## A crystal with the chosen effective hole mass among crystals that contain molybdenum

I am looking for a crystal among 16 crystals that contain molybdenum whose effective hole mass is 0.61 mₑ, within 0.03 mₑ. Each candidate is calculated in turn with LDA in VASP. All structures had first been relaxed using PBE+D3(BJ).

The following table shows the band gap of the candidates, as obtained in earlier calculations.

```
candidate   structure  band gap (eV)
W3MoS2O6           Cm            0.8
WMoSe2S2        P-6m2            0.8
Mo2SeS3         P-3m1            0.5
WMoSe3S            Cm            0.7
W3MoS4O4           Cm            0.7
WMo3S8           Pmm2            0.7
WMoSe3S        Pmn2_1            0.7
MoTeSe            R3m            0.5
WMoSe2S2           Pm            0.7
W3MoS8           Imm2            0.8
MoTeSe             Pm            0.7
W3MoTe4Se4         Cm            0.6
Mo4Te3Se5          Pm            0.6
MoSe2             R3m            0.7
W3MoS8           Pmm2            0.8
WMoTe2S2           Cm            0.4
```

Earlier results for crystals that contain molybdenum show that those with a larger band gap mostly have a smaller effective hole mass. This guides the choice of the next candidate.

The first candidate is WMoTe2S2, and its effective hole mass comes out as 0.87 mₑ.

Too high, so I pick Mo2SeS3, whose band gap is larger at 0.5 eV. Its result is 0.85 mₑ.

Above target. The next choice is W3MoTe4Se4, with a larger band gap of 0.6 eV, giving 1.32 mₑ.

The result for W3MoTe4Se4 moved away from the target, against the rule of thumb, so band gap is not all that matters. The search continues. Since the value is too high, a larger band gap is needed. W3MoS2O6 has 0.8 eV and gives 0.60 mₑ.

The search is complete after four runs, since this crystal is the one that was looked for.